The objective was a minimum direct gap of 2.434 eV (tolerance 0.010 eV) for LiMg6InO8 (P4/mmm), adjusted through the biaxial strain in the (110) plane. Runs were done in VASP with PBE. Runs were restricted to -0.75, 0, +0.75 and +1.5 %.

Run one was done at 0 % and gave 2.651 eV. The first value was above the target. A probe at -0.75 % was made next and yielded 2.663 eV.

Reversing direction after the wrong step, a run at +0.75 % yielded 2.546 eV. The step had not gone far enough. Going on to +1.5 % gave 2.439 eV. This satisfied the target value, 2.434 eV, within the tolerance. The search was stopped after four runs.